The question is which strain along [010] under uniaxial stress brings the density of BiSCl (Pnma) to 6.090 g/cm³ within 0.005 g/cm³. I calculate this with PBE+D3(BJ) in GPAW. My calculations cover -4.5, -3, -1.5 and 0 % and nothing else.

I start at 0 %, which gives 6.079 g/cm³. The last result was too low. Since stretching a crystal usually lowers its density, the target lies toward -3 %, and that run gave 6.134 g/cm³. The runs at -3 % and 0 % lie on either side of the target, so I go to -1.5 % between them and obtain 6.105 g/cm³. The closest result I obtained is 6.079 g/cm³, for 0 %. It is not within the tolerance of the target. The neighbouring settings -1.5 % and 0 % bracket 6.090 g/cm³, and a straight line between their results crosses it at about -0.6 %.

For reference, here are all of these runs in the order in which I carried them out.

```
strain (%)  density (g/cm³)
0                     6.079
-3                    6.134
-1.5                  6.105
```